The density of crystals that contain silicon and the search for a prescribed value

Among 12 crystals that contain silicon, a crystal is sought whose density is 2.25 g/cm³, to within 0.30 g/cm³. For this purpose the density is calculated candidate by candidate with SevenNet-0 using SevenNet. The mean atomic mass of each candidate is already known and is listed in the table below.

| candidate | structure | mean atomic mass (u) |
|---|---|---|
| SiGeSnS6 | P2 | 45.75 |
| Zr2SiGeO8 | Pm | 34.26 |
| Sc5Zr3Si8 | C2 | 45.20 |
| Si3GeO8 | Cm | 23.74 |
| Si4Ge | Cm | 36.99 |
| HfMoSi | Pnma | 100.84 |
| SiO2 | Pna2_1 | 20.03 |
| Co2NiPtSi4 | Pm | 60.50 |
| HfSiSn2O8 | P2 | 47.67 |
| ZrSi3O8 | P2/m | 25.29 |
| NbSi4C5 | I-4m2 | 26.53 |
| Ni3Pd2Ir3Si4 | Pm | 89.83 |

The selection makes use of the observation, from earlier results for crystals that contain silicon, that a higher mean atomic mass is mostly accompanied by a higher density.

The calculation is first performed for Zr2SiGeO8, yielding a density of 5.17 g/cm³.

Since the value exceeds the target, a candidate with a lower mean atomic mass is chosen, namely SiO2 (20.03 u). The calculation yields 2.13 g/cm³.

This crystal is therefore the one that was sought, and the search ends.